Here 13 crystals that contain aluminium are searched for a minimum direct gap of 3.7 eV, within 0.1 eV, with one candidate at a time calculated by SCAN in GPAW. The crystal structures had been relaxed with LDA before these calculations. The following table gives the known mean atomic mass of each candidate.

| candidate | structure | mean atomic mass (u) |
|---|---|---|
| Al5GaN6 | R3 | 24 |
| Al5InN6 | R3 | 28 |
| AlGa4In3P8 | R3m | 56 |
| LuAl2BiO6 | P4/mmm | 53 |
| ScAlCu2O4 | P-3m1 | 33 |
| YScAlN3 | P3m1 | 34 |
| ScAlInN3 | P3m1 | 38 |
| AlGa4In3As8 | R3m | 78 |
| AlGaIn4As6 | P3m1 | 84 |
| ScAlGa2S6 | R3 | 40 |
| Al3AsP2 | P3m1 | 36 |
| AlGa2P3 | Cc | 43 |
| LaAl2BiO6 | P4/mmm | 50 |

Among crystals that contain aluminium, a higher mean atomic mass has mostly gone with a smaller minimum direct gap in earlier results, and this guides the search. The first candidate is Al3AsP2, and its minimum direct gap comes out as 2.9 eV. The value falls short, so the choice falls on a lower mean atomic mass: Al5GaN6 (24 u) yields 4.6 eV. By a linear estimate from the last two results, the target corresponds to a mean atomic mass of about 30 u. The closest remaining candidate, Al5InN6 at 28 u, gives 3.6 eV. Since this is within the tolerance of the target value, this crystal is the one that was looked for, found after three runs.